This entry searches for the biaxial strain in the (0001) plane at which LiCrPBr (P3m1) has a band gap of 0.347 eV, within 0.010 eV. All runs use PBE in SIESTA. The calculations use structures relaxed beforehand with PBEsol. Runs are available only at 0, +1.5, +3 and +4.5 %.

First run: 0 %, giving 0.488 eV. Since the first value was too high and came from an end setting, the search can only move one way. It moves to +1.5 %, which gives 0.412 eV. A straight line through the two latest runs meets the target at about +2.8 %. At +3 %, the nearest setting, the run gives 0.345 eV. This is within the tolerance. The search ends.

Runs, in the order made:

```
strain (%)  band gap (eV)
0                   0.488
1.5                 0.412
3                   0.345
```